From 8 crystals of space group I-42d, a crystal is to be identified whose band gap is 2.14 eV, within 0.10 eV. The band gap is obtained one candidate at a time from HSE06 calculations in the unnamed plane-wave code. The structures entering these calculations were taken from an earlier relaxation with r2SCAN.

The candidates are listed below together with their known mean atomic mass.

```
candidate	mean atomic mass (u)
AgPN2	41.71
LiInSe2	69.93
MgSiAs2	50.56
LiGaSe2	58.65
GaAuSe2	106.16
GaAgSe2	83.88
Hg2TeSe	151.94
GaCuSe2	72.80
```

The choice is guided by earlier results for crystals of space group I-42d: where the mean atomic mass is higher, the band gap mostly takes a smaller value. For AgPN2, the first candidate, the calculation gives 3.36 eV. The result lies above the target. The next choice is therefore GaCuSe2, whose mean atomic mass of 72.80 u is higher. Its result is 1.36 eV. A straight line through the last two results puts the target at a mean atomic mass of about 60.67 u. Of the crystals left, LiGaSe2 comes nearest, with 58.65 u. It gives 3.18 eV. The last two results suggest, by a linear estimate, a mean atomic mass of about 66.74 u. LiInSe2 is closest among those left, at 69.93 u. It yields 2.57 eV. Since the required mean atomic mass should lie between 69.93 u and 72.80 u, as the results and the guiding rule indicate, and since no untried candidate has a mean atomic mass in that interval, the search closes without a result. The closest value found was LiInSe2's, 2.57 eV.